Matching a required surface energy within a set of films with (100) faces

Among 12 films with (100) faces, the search looks for one with a surface energy of 0.917 J/m², within 0.020 J/m². Each candidate is calculated separately with PET-OMat-S+D3(BJ) in UPET 0.3.1.

The following table lists the mean nearest-neighbour distance for each candidate, taken from earlier calculations.

```
candidate,crystal structure,film,mean nearest-neighbour distance (Å)
AlGa2SbAs2(100),I-4m2,6.3 Å,2.50
HfTiO4(100),Pmma,3.9 Å,1.91
KMgAs(100),P4/nmm,11.4 Å,2.88
ZnCd2SeS2(100),Imm2,6.1 Å,2.40
SiGeO4(100),P2_1,4.3 Å,1.66
Cd5Te2Se3(100),Imm2,4.5 Å,2.64
LiAg3Cl4(100),C2/m,6.4 Å,2.50
Hg5Te3Se2(100),C2,20.5 Å,2.67
MgSiN2(100),Pna2_1,8.0 Å,1.77
LaZnSbO(100),P4/nmm,4.2 Å,2.44
GaInAg2Se4(100),I-4,6.0 Å,2.45
HgCdTe2(100),Pmn2_1,6.9 Å,2.80
```

Among films with (100) faces, a larger mean nearest-neighbour distance mostly goes with a lower surface energy, according to earlier results. This guides the choice of candidates. First calculated is KMgAs(100). Its surface energy comes out as 0.716 J/m². To raise the result, the search moves to a smaller mean nearest-neighbour distance, choosing Hg5Te3Se2(100) (2.67 Å). Its result is 0.369 J/m². The rule of thumb fails for Hg5Te3Se2(100), whose result is further from the target. Other factors besides mean nearest-neighbour distance play a part, and the search continues. With the value too low, ZnCd2SeS2(100) follows, with a smaller mean nearest-neighbour distance of 2.40 Å. It yields 0.572 J/m². A straight line through the last two results puts the target at a mean nearest-neighbour distance of about 1.94 Å. Of the remaining candidates, HfTiO4(100) comes nearest, at 1.91 Å, and gives 0.924 J/m². With this value inside the tolerance, the crystal is the one sought, and the workflow finishes after four runs.